**Matching a required minimum optical phonon frequency within crystals of space group P3m1**

Goal: among 14 crystals of space group P3m1, find one with a minimum optical phonon frequency of 27 cm⁻¹ within 2 cm⁻¹. The minimum optical phonon frequency is computed with LDA in CP2K 2026.2 for one candidate after another. For each candidate, the mean nearest-neighbour distance is known from earlier calculations:

| candidate | mean nearest-neighbour distance (Å) |
|---|---|
| Ga3AlAs4 | 2.43 |
| Al2GaSb2P | 2.49 |
| Ge2Se3S | 2.50 |
| Al4As3P | 2.40 |
| SiGe2Sn3 | 2.54 |
| CdPbI4 | 3.07 |
| GaInTeSe | 2.61 |
| Ti2SeS3 | 2.40 |
| TiSnSe4 | 2.61 |
| In3SbP2 | 2.57 |
| HgZnTe2 | 2.67 |
| CuHgTeS | 2.36 |
| In3P2N | 2.34 |
| Al3As2P | 2.39 |

Earlier results for crystals of space group P3m1 show that those with a larger mean nearest-neighbour distance mostly have a lower minimum optical phonon frequency. This relation guides the choice among the candidates. The first candidate is Ga3AlAs4, with a minimum optical phonon frequency of 50 cm⁻¹. Since the result is above the target, I picked a crystal with a larger mean nearest-neighbour distance: HgZnTe2, at 2.67 Å. It gives 27 cm⁻¹. That is within tolerance of the target, so this is the crystal the search was for.